## Screening crystals of space group R-3 that contain oxygen for a set value of minimum direct gap

The goal is a crystal with a minimum direct gap of 2.977 eV, within 0.100 eV, from among 10 crystals of space group R-3 that contain oxygen. Each candidate is computed separately using PBE in Quantum ESPRESSO. The table lists the formation energy of each candidate, taken from earlier calculations.

| candidate | formation energy (eV/atom) |
|---|---|
| BaSnB2O6 | −2.3732 |
| LaTaPb2O6 | −2.3144 |
| MoPbH2O6 | −1.0274 |
| TiRuO3 | −1.8420 |
| La2ScAlO6 | −3.3821 |
| CaSnB2O6 | −2.3901 |
| MgSnB2O6 | −2.2675 |
| La2ZnSnO6 | −2.4620 |
| SrSnB2O6 | −2.3869 |
| NbBiH2O6 | −1.2223 |

Previous results for crystals of space group R-3 that contain oxygen relate the two properties. Those with a higher formation energy mostly have a smaller minimum direct gap, and this directs the choice. The calculation for MoPbH2O6, the first candidate, yields 1.088 eV. The value lies below the target. Next comes TiRuO3, which has a lower formation energy, namely −1.8420 eV/atom, and gives 0.431 eV. The value for TiRuO3 went against the rule of thumb, away from the target. This shows that the formation energy does not account for everything. The search carries on. Since the value is too low, the search moves to a lower formation energy. La2ScAlO6, with −3.3821 eV/atom, gives 4.423 eV. A value above the target calls for a higher formation energy. The choice is La2ZnSnO6, whose formation energy is −2.4620 eV/atom, and its result is 2.915 eV. The result matches the target of 2.977 eV within the tolerance. This crystal is the one looked for.